## Search for the uniaxial strain along z that gives Ga2O3 (corundum) the wanted volume per atom

Calculations with PBEsol (unnamed code) were used to establish which uniaxial strain along z brings the volume per atom of Ga2O3 (corundum) to 9.78 Å³, with a tolerance of 0.01 Å³. Runs are restricted to 0, +0.75, +1.5, +2.25 and +3 %.

At 0 %, the initial value is 9.71 Å³. The value obtained so far is too low. Since stretching a crystal usually gives it more volume, the next run uses +1.5 %, which gives 9.85 Å³.

From a straight line through the two most recent results, the target should be met at roughly +0.75 %. At +0.75 %, the nearest available setting, the result is 9.78 Å³. That is close enough to 9.78 Å³, and the search concludes after three runs.